**Biaxial strain in the (0001) plane needed for a given volume per atom of Ag3AsSe3 (R3c)**

Which biaxial strain in the (0001) plane gives Ag3AsSe3 (R3c) a volume per atom of 22.353 Å³, within 0.010 Å³? Runs with PET-OMAD-S in UPET are used to find it. Runs are available only at 0, +0.5, +1 and +1.5 %.

Run one is at 0 % and gives 22.223 Å³. So far the result is too low. Because stretching a crystal usually gives it more volume, the search moved to +0.5 %. That run gave 22.285 Å³. A linear estimate from the last two runs puts the target near +1.05 %. The closest setting is +1 %, which gives 22.358 Å³. The target of 22.353 Å³ is reached within the tolerance. The search ends here after three runs.